Goal: among 11 crystals of space group P3m1 that contain selenium, find one whose minimum direct gap is 1.992 eV, allowing 0.090 eV either way. We run r2SCAN0 in VASP for one candidate at a time. We relaxed the structures with PBE first and then ran the calculations on them. We already have the mean atomic mass for each candidate, so we list it here:

```
candidate   mean atomic mass (u)
Zn3TeSeS                   72.46
HgCdSe2                   117.74
Cd3TeSeS                   95.98
Zn6SeS5                    52.63
HgPbSe2                   141.43
Hg6SeS5                   120.23
Zn3CdSe2S2                 66.33
MgHgSe2                    95.71
Pb8Te3Se4S                149.27
MgZn2Se3                   65.33
Cd8Te3Se4S                101.88
```

The choice is guided by a trend seen in earlier results for crystals of space group P3m1 that contain selenium: the ones with a higher mean atomic mass mostly have a smaller minimum direct gap.

First up is Hg6SeS5, with a minimum direct gap of 0.824 eV. That is too low, so we pick a crystal with a lower mean atomic mass next: Zn3TeSeS, whose mean atomic mass is 72.46 u. It gives 2.237 eV. The result is above the target, so we move to a higher mean atomic mass and try Cd3TeSeS, at 95.98 u. It gives 1.719 eV. Too low, so the next candidate should have a lower mean atomic mass. We take MgHgSe2 (95.71 u) and get 1.946 eV. So this crystal matches within the tolerance, and the search stops here.